### Finding the biaxial strain in the (001) plane that gives PbClF (P4/nmm) a chosen band gap

Runs with GLLB-SC in GPAW 26.7.0 are used to find the biaxial strain in the (001) plane that brings the band gap of PbClF (P4/nmm) to 5.75 eV, within 0.02 eV. The crystal structures come from an earlier relaxation with PBE. The choice is limited to -3, -1.5, 0, +1.5 and +3 %, since runs are possible only there.

The first run, at +1.5 %, gives 6.12 eV. Too high, but a single run gives no direction. A second run at +3 % gives 6.13 eV. The value moved away from the target, so the search turns to 0 %. It gives 6.01 eV. The last step went the right way but not far enough, so the next run is at -1.5 %. It gives 5.87 eV. A straight line through the last two runs reaches the target at about -2.8 %. The nearest available setting, -3 %, gives 5.75 eV. The search therefore ends, since the result is within the tolerance.